### Going through crystals of space group P-4m2 that contain tin to match a maximum zone-centre phonon frequency without LO shift

Which of 9 crystals of space group P-4m2 that contain tin has a maximum zone-centre phonon frequency without LO shift of 230 cm⁻¹, within 5 cm⁻¹? To find out, we run GFN1-xTB calculations in tblite, one candidate per run. We can write down the volume per atom for each candidate, since earlier calculations already give it:

```json
[
  {"candidate": "Si5Sn3", "volume per atom (Å³)": 25.7},
  {"candidate": "Ge3Sn", "volume per atom (Å³)": 26.1},
  {"candidate": "Si3Ge4Sn", "volume per atom (Å³)": 24.2},
  {"candidate": "Si2GeSn", "volume per atom (Å³)": 24.9},
  {"candidate": "Si7Sn", "volume per atom (Å³)": 23.0},
  {"candidate": "Si14GeSn", "volume per atom (Å³)": 22.6},
  {"candidate": "GeSnC14", "volume per atom (Å³)": 7.3},
  {"candidate": "SiGe2Sn", "volume per atom (Å³)": 25.2},
  {"candidate": "SiGeSn2", "volume per atom (Å³)": 27.9}
]
```

Because earlier results for crystals of space group P-4m2 that contain tin show a larger volume per atom mostly paired with a lower maximum zone-centre phonon frequency without LO shift, the volume per atom guides which candidate to try.

First up is Si14GeSn, at 453 cm⁻¹. The result exceeds the target, and the search turns to a larger volume per atom. The choice is Ge3Sn, at 26.1 Å³, which yields 230 cm⁻¹. So this is the crystal we were looking for.